Which of 10 crystals that contain lutetium has a maximum zone-centre phonon frequency without LO shift of 293.65 cm⁻¹, to within 30.00 cm⁻¹? The maximum zone-centre phonon frequency without LO shift is calculated for one candidate at a time, with SevenNet-0 in SevenNet. Earlier calculations give the volume per atom of each candidate, as listed in the table below.

```
candidate                  volume per atom (Å³)
Lu3ScS4 (Pm-3m)                           19.13
LuScAl2O6 (P4/mmm)                         9.86
RbLuSe2 (R-3m)                            30.04
LuPd3 (Cu3Au type)                        17.08
LuAgO2 (R-3m)                             15.81
LuAl3O6 (R3)                               9.74
La2LuY3O9 (P3m1)                          14.58
LaLu2YO6 (R32)                            14.49
LuCuO3 (cubic perovskite)                 10.50
LuTaO4 (P-4m2)                            11.16
```

Previous work on crystals that contain lutetium shows that a larger volume per atom mostly comes with a lower maximum zone-centre phonon frequency without LO shift, which gives us a sensible order in which to try the candidates. The search begins with La2LuY3O9, for which the result is 546.32 cm⁻¹. To bring the value down, we pick a crystal with a larger volume per atom: Lu3ScS4, at 19.13 Å³. This gives 287.41 cm⁻¹. That matches the target of 293.65 cm⁻¹ within the tolerance, and the search is complete after two runs.